### Finding the biaxial strain in the (001) plane that gives Cu2SnS3 (Cc) a chosen density

The task is to find the biaxial strain in the (001) plane at which the density of Cu2SnS3 (Cc) reaches 4.896 g/cm³, within 0.010 g/cm³. Calculations with WC in SIESTA 5.4.2 answer it. Settings are fixed in advance. They are -2.4, -1.2, 0, +1.2 and +2.4 %, and runs are possible at these only.

A first calculation at 0 % gives 4.770 g/cm³.

So far the result is too low. Since stretching a crystal usually lowers its density, the search moves to -2.4 %. That run gives 4.899 g/cm³.

This lies within the tolerance. The search took two runs.

Between the runs, interpolation places exactly 4.896 g/cm³ at roughly -2.34 %.